Here I determine the pressure at which Ta2Co3Mo3 (Amm2) reaches a lattice parameter b of 5.1848 Å, within 0.0040 Å, by calculation with PBE in Quantum ESPRESSO. Only the following settings can be computed: 0, 3, 6 and 9 GPa.

A first run at 6 GPa yields 5.1734 Å. So far the value is too low. From physics, pressure usually shortens the lattice parameters. I therefore continue with 0 GPa, and the result is 5.2104 Å.

A straight line through the last two runs reaches the target at about 4.2 GPa. The nearest available setting is 3 GPa, which gives 5.1916 Å. The results for 3 GPa and 6 GPa lie on either side of the target of 5.1848 Å, and there is no setting between them. Neither is within the tolerance. The closer one is 3 GPa, with 5.1916 Å. By linear interpolation the target corresponds to about 4.1 GPa.